Which of 13 films that contain gallium has an ionisation energy of 6.7 eV, within 0.1 eV? To answer this, we run revPBE calculations in SIESTA, one candidate at a time. The calculations use crystal structures that we relax beforehand with PBE. From earlier calculations, I already know the band gap of every candidate:

```
candidate          crystal structure    film  band gap (eV)
Ga5Sb4As(100)                  I-4m2   4.3 Å           0.85
Al2Ga3P5(11-20)                  R3m   3.9 Å           2.12
GaN(10-10)                  wurtzite  11.2 Å           1.58
Ga3AsP2(010)                    Imm2  11.8 Å           1.09
BaCaGa4P4(11-20)               P-3m1   3.9 Å           0.80
AlGaO3(100)                     C2/m  10.4 Å           2.55
Ga2O3(0001)                     R-3c   6.8 Å           2.96
Ga2SbAs(11-20)                   R3m   8.5 Å           0.93
Al3GaPN3(11-20)                 P3m1   6.6 Å           1.30
AlGaIn2Sb4(11-20)                R3m   4.6 Å           1.28
Al2GaAs3(100)                  I-4m2   4.1 Å           1.91
Al4GaAs2P3(100)                 Imm2   5.9 Å           0.41
AlGa2Sb2As(11-20)               P3m1   6.5 Å           0.25
```

Earlier results show a trend for films that contain gallium. When their band gap is larger, their ionisation energy is mostly higher as well, so I let this guide the choice.

1. The search opens with GaN(10-10), which gives 5.4 eV.
2. Because the result is too low, we move to a larger band gap and choose AlGaO3(100) (2.55 eV). Its result is 6.8 eV.

This matches 6.7 eV within the tolerance, so the search ends here after two runs.